## Finding the biaxial strain in the (010) plane that gives KLaSn2O6 (Amm2) a chosen minimum direct gap

The aim is to find the biaxial strain in the (010) plane at which KLaSn2O6 (Amm2) has a minimum direct gap of 3.022 eV, within 0.040 eV. The runs use HSE06@PBE in GPAW. Structure relaxation was done earlier, with PBE. Calculations are available only at -2, -1, 0, +1 and +2 %.

The first run, at 0 %, gives 3.240 eV. The result is too high. A second run at -2 % shows the direction. It gives 3.540 eV. A straight line through the last two runs reaches the target at about +1.5 %. The nearest available setting is +1 %. It gives 3.023 eV. The value is within the tolerance of the target, so the search stopped.

The following table summarizes the runs. Their order is the order in which they were made.

```
strain (%)	minimum direct gap (eV)
0	3.240
-2	3.540
1	3.023
```